Question: which share of Ge replaced by Si brings the formation energy of MgCo6Ge6 (P6/mmm) to -0.43 eV/atom, within 0.02 eV/atom? Method: PBEsol in VASP 6.6.1. Calculations can be run at 0, 33.3, 66.7, 83.3 and 100 % and at no other settings.

The first calculation is done at 33.3 %. It gives -0.40 eV/atom. This is too high. One run does not show which way to go, so a second run is made at 83.3 %. It gives -0.51 eV/atom. The target lies between the results at 33.3 % and 83.3 %. The next run is at 66.7 %, between the two. It gives -0.48 eV/atom. 33.3 % and 66.7 % are neighbouring settings. The target of -0.43 eV/atom lies between their results. Neither result is within the tolerance. The closer one is 33.3 %, with -0.40 eV/atom. A straight line between the two results reaches -0.43 eV/atom at about 46 %.